Finding a wanted formation energy among crystals of three elements

Which of 10 crystals of three elements has a formation energy of −1.176 eV/atom, within 0.060 eV/atom? The formation energy is calculated one candidate at a time with PBE in CP2K. Earlier calculations give the volume per atom for each candidate. These values are listed below.

| candidate | volume per atom (Å³) |
|---|---|
| Al3NiCu2 (Fmm2) | 14.8 |
| NaZnSn (P6_3/mmc) | 23.9 |
| AlBiO3 (R32) | 12.7 |
| Ru4Si3Ge (R3) | 13.7 |
| Sc5GaN6 (C2/m) | 11.3 |
| CuInS2 (I-42d) | 22.0 |
| TaNbS5 (Pmn2_1) | 31.6 |
| AuSbS2 (C2/c) | 29.9 |
| Ti3Si3N8 (Pm) | 12.3 |
| BaTiS3 (P4mm) | 22.9 |

Earlier results for crystals of three elements show that those with a larger volume per atom mostly have a higher formation energy. This guides the choice.

TaNbS5 is calculated first. The formation energy is −0.740 eV/atom. Too high. Next is NaZnSn, whose volume per atom is smaller at 23.9 Å³. The result is −0.096 eV/atom. NaZnSn did not follow the expected trend. Its result moved away from the target, so the volume per atom does not explain everything. The search continues. To bring the value down, a crystal with a smaller volume per atom is chosen. This is Sc5GaN6 (11.3 Å³), which gives −1.645 eV/atom. Drawing a straight line through the last two results gives a volume per atom near 15.1 Å³. Next is Al3NiCu2, with 14.8 Å³. It gives −0.155 eV/atom. From a straight line through the last two points, the target lies near a volume per atom of 12.4 Å³. We take Ti3Si3N8, at 12.3 Å³, and get −1.163 eV/atom. This crystal matches the target. No further candidates are needed.